Tuning the band gap of In2O3 (R-3c) through the thickness of a film with (0001) faces

My goal was a band gap of 1.25 eV for In2O3 (R-3c), within 0.02 eV, by adjusting the thickness of a film with (0001) faces. I did the calculations in the unnamed code at the PBEsol level. Runs are possible only at 7.3, 9.7, 12.1 and 14.5 Å.

I started at 12.1 Å and got 1.29 eV. The value was above the target. Since a single run doesn't show the direction, I made a second one at 14.5 Å, which gave 1.24 eV. That falls within the tolerance, so I did not need further runs. It took two runs in all.